The question is which of 13 crystals that contain hafnium has a formation energy of −3.4788 eV/atom, within 0.1000 eV/atom. The formation energy is calculated with WC in SIESTA 5.4.2, one candidate at a time.

Earlier calculations give the mean nearest-neighbour distance for every candidate. They are listed here.

| candidate | structure | mean nearest-neighbour distance (Å) |
|---|---|---|
| Hf3VO8 | Cmmm | 1.995 |
| HfPbO3 | Pnma | 2.180 |
| HfSn | CsCl type | 3.046 |
| HfNiSi2 | P4/mmm | 2.682 |
| Sr2HfTiO6 | I4/m | 2.097 |
| BaSrHf2O6 | Fm-3m | 2.235 |
| HfPt4Si3 | Pm | 2.438 |
| HfTiCN | Pm | 2.161 |
| Hf2VWO8 | Cmmm | 1.979 |
| SrZrHfPbO6 | F-43m | 2.231 |
| HfTiSi2O8 | I-4m2 | 1.703 |
| ZrHf2TiO8 | I-42m | 1.978 |
| HfTi3Si2Ge2 | Pmm2 | 2.628 |

Earlier results for crystals that contain hafnium show a trend. Those with a larger mean nearest-neighbour distance mostly have a higher formation energy. This trend guides the choice of candidates.

The first candidate is HfNiSi2. Its formation energy comes out as −0.4888 eV/atom.

This is too high. So a crystal with a smaller mean nearest-neighbour distance is next: ZrHf2TiO8, with 1.978 Å. It gives −3.5260 eV/atom.

This crystal is the one that was searched for.